## Candidates for a target minimum optical phonon frequency among crystals of space group P3m1

Target: a minimum optical phonon frequency of 132 cm⁻¹, within 4 cm⁻¹, among 9 crystals of space group P3m1. Each candidate is calculated separately with PBEsol in the unnamed code. The candidates and their bulk modulus, taken from earlier calculations:

| candidate | bulk modulus (GPa) |
|---|---|
| LiCuBrCl | 38 |
| SrZnCdAs2 | 56 |
| In3AsPN | 72 |
| Al3NiAg | 121 |
| TaAlCN | 200 |
| TaNbMo | 218 |
| TiMoN | 247 |
| AgIrRuMo | 249 |
| Al2In4Sb5P | 49 |

Trend for crystals of space group P3m1 from earlier results: higher bulk modulus, mostly higher minimum optical phonon frequency. The search follows this trend.

Starting with TaAlCN gives 148 cm⁻¹.

Since the result exceeds the target, the search turns to Al3NiAg, whose bulk modulus is lower, at 121 GPa. Its result is 131 cm⁻¹.

With a deviation from 132 cm⁻¹ inside the tolerance, this crystal is the one sought.